## On the strain along [100] under uniaxial stress required for a given mean nearest-neighbour distance of Ti2TaNbV4Si8 (Amm2)

The aim is to find the strain along [100] under uniaxial stress at which the mean nearest-neighbour distance of Ti2TaNbV4Si8 (Amm2) equals 2.557 Å, within a tolerance of 0.001 Å. The calculations use PBEsol in SIESTA. The set of settings at which calculations were possible is limited to -2.4, -1.6, -0.8 and 0 %.

The starting point is 0 %, for which the calculation returns 2.566 Å. At this stage the result is too high. It is known that stretching a crystal usually moves its atoms apart, and the search therefore moves to -1.6 %. This setting gives 2.557 Å. This lies within the tolerance around the target of 2.557 Å, and the search ends after two runs.